Searching crystals of space group P6_3/mmc for a wanted elastic constant C11

Here it is shown how one of 10 crystals of space group P6_3/mmc can be found with an elastic constant C11 within 5.0 GPa of 51.0 GPa. Each calculation is made with r2SCAN in GPAW and covers a single candidate. The volume per atom of each candidate is known from earlier calculations and is listed in the following table.

| candidate | volume per atom (Å³) |
|---|---|
| NaAuTe | 26.680 |
| Na3Sb | 29.145 |
| Al | 15.993 |
| C | 5.656 |
| NaBeAs | 18.764 |
| NaCuAs | 20.287 |
| NaAuSe | 23.003 |
| CsLiS | 27.943 |
| NaLiS | 17.700 |
| KLiS | 22.736 |

Among crystals of space group P6_3/mmc, a larger volume per atom has mostly been found together with a lower elastic constant C11 in earlier results. The search is guided by this rule.

To begin with, the elastic constant C11 of NaAuTe is calculated. It is 103.8 GPa. The result lies above the target. For this reason CsLiS is taken next, as its volume per atom is larger (27.943 Å³). A value of 49.3 GPa is obtained. The crystal that was sought has thus been found.